Which of the films that contain aluminium has the target ionisation energy?

Which of 11 films that contain aluminium has an ionisation energy of 8.199 eV, within 0.090 eV? We calculate the ionisation energy one candidate at a time with HSE06@PBE in GPAW 26.7.0. The geometries come from an earlier relaxation with PBE.

We already have the band gap for all candidates from earlier calculations. Here they are:

| candidate | crystal structure | film | band gap (eV) |
|---|---|---|---|
| GaAl3N4(11-20) | P3m1 | 4.7 Å | 2.9 |
| NaAlAsI(110) | Fmmm | 5.9 Å | 1.4 |
| LiAlS2(11-20) | R3m | 5.7 Å | 3.1 |
| Al2Ga2InAs5(010) | Cm | 6.2 Å | 1.0 |
| AlB2N3(010) | Cm | 6.6 Å | 3.4 |
| GaAlP2(100) | P-4m2 | 5.8 Å | 1.2 |
| AlIn2N3(100) | Cmc2_1 | 15.4 Å | 1.7 |
| AlGa2InO6(100) | – | 12 Å, In at the surface | 3.8 |
| AlP(110) | zinc blende | 5.8 Å | 1.1 |
| Al4GaP5(100) | I-4 | 17.4 Å | 1.6 |
| Al2O3(0001) | R-3c | 6.6 Å | 6.6 |

Among films that contain aluminium, a larger band gap has mostly gone with a higher ionisation energy in earlier results. We use that to guide the choice.

The search begins with NaAlAsI(110). Its ionisation energy is 4.875 eV. That is too low, so a crystal with a larger band gap is next: Al2O3(0001), whose band gap is 6.6 eV. It gives 8.175 eV. This crystal meets the requirement, which finishes the search after two runs.